**Searching among crystals of space group P3m1 for a given minimum direct gap**

Calculations with r2SCAN, carried out in GPAW 26.7.0 for one candidate after another, are used to find which of 8 crystals of space group P3m1 has a minimum direct gap of 0.82 eV within 0.09 eV. Relaxation of the crystal structures had been carried out with PBE before the present calculations.

As a guide, the known mean atomic mass of each candidate is collected in the table that follows.

| candidate | mean atomic mass (u) |
|---|---|
| SiGe | 50.36 |
| ZnHgSeS | 94.25 |
| Mg2ZnTe2S | 66.88 |
| Si2Sn | 58.29 |
| ScGaInN3 | 45.25 |
| ScGaN2 | 35.67 |
| Al3GaB2N6 | 21.36 |
| Ga3In3AsP5 | 65.29 |

In the search that follows, one guide is the trend seen earlier for crystals of space group P3m1: where the mean atomic mass is higher, the minimum direct gap is mostly smaller.

The search starts with ScGaN2. Its minimum direct gap is 2.65 eV. Being too high, the value points to a higher mean atomic mass. Accordingly, Mg2ZnTe2S (66.88 u) is calculated next, giving 1.01 eV. This is too high, so a crystal with a higher mean atomic mass comes next: ZnHgSeS, with 94.25 u. It gives 0.63 eV. In this case the search yields no crystal that meets the requirement. According to the calculations and the rule that directed the choice of candidates, the mean atomic mass sought lies between 66.88 u and 94.25 u. None of the untried crystals has a value there. The closest of the results, 0.63 eV, was obtained for ZnHgSeS in the course of three runs.